Finding a crystal with a set effective electron mass among crystals that contain chlorine

To find which of 8 crystals that contain chlorine reaches an effective electron mass of 0.264 mₑ within 0.007 mₑ, we ran TPSS calculations in Quantum ESPRESSO 7.5, one candidate at a time. Before these calculations, all structures had already been relaxed with PBEsol.

Values of band gap for all candidates were available from earlier calculations:

| candidate | structure | band gap (eV) |
|---|---|---|
| Rb3BrCl2 | P-3m1 | 5.1 |
| Na3BrCl2 | P-3m1 | 4.6 |
| K3BrCl2 | P-3m1 | 5.1 |
| ZrPCl | P-4m2 | 0.6 |
| CuCl | wurtzite | 0.9 |
| Cs3BrCl2 | P-3m1 | 5.2 |
| CsKCd2Cl6 | Fm-3m | 2.2 |
| BaClF | P4/nmm | 5.6 |

Earlier results for crystals that contain chlorine showed that those with a larger band gap mostly have a larger effective electron mass. This guided the choice of candidates.

We started with CuCl, which gave 0.253 mₑ. This was too low, so a crystal with a larger band gap came next: Na3BrCl2, whose band gap is 4.6 eV. It gave 0.374 mₑ. Too high. The next candidate, CsKCd2Cl6, had a smaller band gap of 2.2 eV and came out at 0.260 mₑ. This was the crystal we were looking for, so the search ended after three runs.